The isotropic strain at which HfB2 (P6/mmm) reaches a target shortest interatomic distance

At which isotropic strain does the shortest interatomic distance of HfB2 (P6/mmm) come to 1.775 Å, within 0.002 Å? We determine this with PBE in the unnamed code. Only the settings -2.5, -2, -1.5, -1, -0.5, 0, +0.5, +1.5, +2 and +2.5 % are open to calculation.

A first calculation at 0 % gives 1.816 Å.

The value so far is too high. Since stretching the lattice lengthens the bonds, the next run moves to −1 %, which gives 1.798 Å.

A straight line through the last two runs reaches the target at about −2.28 %. The nearest available setting is −2.5 %, and it gives 1.771 Å.

Between −2.5 % and −1 % the result passes the target, so we run at −1.5 % next. This gives 1.789 Å.

The target lies between the results at −2.5 % and −1.5 %, so we try −2 %, which lies between them, and obtain 1.780 Å.

No available setting meets the target. The neighbours −2.5 % and −2 % bracket 1.775 Å, yet both miss it by more than the tolerance. −2.5 % comes closest, at 1.771 Å, and linear interpolation places the target near −2.28 %.